This page tracks a search: what biaxial strain in the (0001) plane brings the maximum zone-centre phonon frequency without LO shift of Y2ScAlO6 (P-6m2) to 861.2 cm⁻¹, to within 1.0 cm⁻¹? The calculations use r2SCAN in the unnamed plane-wave code. Only -0.5, 0, +0.5 and +1 % are available as settings for the runs.

Starting at 0 %, we obtain 847.7 cm⁻¹.
Since the value is too low and one point gives no direction, we add a run at +0.5 %, which yields 854.4 cm⁻¹.
The linear estimate from the last two runs points to about +1.01 %, so we run the nearest setting, +1 %, and get 861.0 cm⁻¹.
The result falls within the tolerance, and we stop after three runs.